The target is an effective electron mass of 0.27 mₑ, within 0.04 mₑ. The candidates are 11 crystals that contain arsenic. Each is calculated in turn with HSE06 in VASP.

Earlier calculations give the minimum direct gap of each candidate. The table lists these values.

```
candidate	structure	minimum direct gap (eV)
Sc6AsN5	P31m	2.76
ZnInAsSe	R3m	0.97
SrMg2AsP	P3m1	2.64
CdGeAs2	I-42d	0.48
Sc2AgAsSe2	I-4m2	2.42
ZnSiAs2	I-42d	1.82
NaMg4As2P	P4/mmm	1.73
Al6SbAs4P	P3m1	1.26
KMg4As2P	P4/mmm	2.01
Ba2Ca2BiAsS	I4mm	1.03
Al6AsN5	P31m	4.01
```

The choice rests on earlier results for crystals that contain arsenic. There, a larger minimum direct gap mostly comes with a larger effective electron mass.

The first calculation is for NaMg4As2P. It yields 0.38 mₑ.

The value is too high. We choose Al6SbAs4P, whose minimum direct gap is smaller, at 1.26 eV. It returns 0.38 mₑ.

The result lies above the target. So we move to a smaller minimum direct gap. ZnInAsSe, with 0.97 eV, gives 0.08 mₑ.

A linear estimate asks for a minimum direct gap of about 1.15 eV. Of the remaining crystals, Ba2Ca2BiAsS is nearest, with 1.03 eV. This gives 0.26 mₑ.

This matches the target of 0.27 mₑ. The crystal sought is found after four runs.